The aim is to find, among 9 crystals of space group P3m1, one with a band gap of 0.610 eV within 0.060 eV. Candidates are calculated one by one using SCAN in GPAW. Before these calculations, all structures had been relaxed with r2SCAN.

For all candidates, the mean atomic mass is available in advance:

| candidate | mean atomic mass (u) |
|---|---|
| Al2Ga3InP6 | 47.0 |
| Ga3InN4 | 47.5 |
| AlB2N3 | 15.1 |
| Al2Ga3InAs6 | 69.0 |
| Al2Ga3InSb6 | 92.4 |
| HgCdTe2 | 142.1 |
| Si3Ge | 39.2 |
| MoSi2C3 | 31.4 |
| In2Ni2Au | 108.8 |

For crystals of space group P3m1, earlier calculations indicate that a smaller band gap mostly accompanies a higher mean atomic mass. The candidates are ranked accordingly.

The calculation for In2Ni2Au, the first candidate, yields a band gap of 0.000 eV. The last result is short of the target, so the search moves to Al2Ga3InSb6, which has a lower mean atomic mass (92.4 u). It returns 0.000 eV. Since the value is too low, Al2Ga3InAs6 is tried next because of its lower mean atomic mass of 69.0 u. Its result is 0.536 eV. The result lies below the target. We therefore move to a lower mean atomic mass and try Ga3InN4 (47.5 u), which gives 0.604 eV. As this falls within the tolerance, the search ends with this crystal after four runs.